### Screening crystals of space group P3m1 for a prescribed volume per atom

To identify which of 12 crystals of space group P3m1 has a volume per atom of 12.5 Å³ within 0.8 Å³, we compute the volume per atom of individual candidates sequentially with revTPSS in VASP 6.6.1. The table below lists the previously known mean atomic mass of each candidate.

\begin{tabular}{lr}
\hline
candidate & mean atomic mass (u) \\
\hline
Al5NiCuPt2 & 71.92 \\
AlGaInSb3 & 96.13 \\
HfTiPC & 67.34 \\
InAlSb2 & 96.33 \\
LuYO3 & 62.37 \\
AlGaInP3 & 50.74 \\
TaNbSi2C4 & 47.26 \\
Y2CdSe4 & 86.59 \\
AlGa2Sb2As & 80.81 \\
Hg2SeS & 128.05 \\
MgCdTe2 & 97.98 \\
TaNbC & 95.29 \\
\hline
\end{tabular}

Among crystals of space group P3m1, previous calculations indicate that a higher mean atomic mass generally accompanies a larger volume per atom, and the selection is made accordingly. The first candidate is HfTiPC, with a calculated volume per atom of 13.8 Å³. With the result too high, LuYO3 is selected for its lower mean atomic mass (62.37 u). Its calculated value is 13.0 Å³. This crystal is therefore the one sought, and the search ends after two runs.